The goal is a crystal with a density of 10.92 g/cm³, within 0.30 g/cm³, from among 12 crystals of space group Pmmm that contain molybdenum. Each candidate is computed separately using PET-OMAD-S in UPET.

The mean atomic mass of each candidate is already known and is listed below.

```
candidate,mean atomic mass (u)
ZrHf2MoSi4,82.1
HfMoO4F2,47.1
Ti2VMoSi4,44.4
TaW2Mo,161.1
MoSnO4F2,39.6
Hf2TiMoSi4,76.6
NbWMo6,106.6
NbWMo2Ge8,87.5
TiTaMo2,105.2
Ta2Al12WMo,60.3
ZrMoO4F2,36.1
Nb7MoN8,53.6
```

In earlier results for crystals of space group Pmmm that contain molybdenum, the mean atomic mass and the density mostly rise together: a higher mean atomic mass comes with a higher density. The search uses this. MoSnO4F2 is calculated first and gives a density of 4.34 g/cm³. Since the value is too low, the search moves to a higher mean atomic mass. TiTaMo2, with 105.2 u, gives 11.02 g/cm³. The result matches the target of 10.92 g/cm³ within the tolerance. This crystal is the one looked for.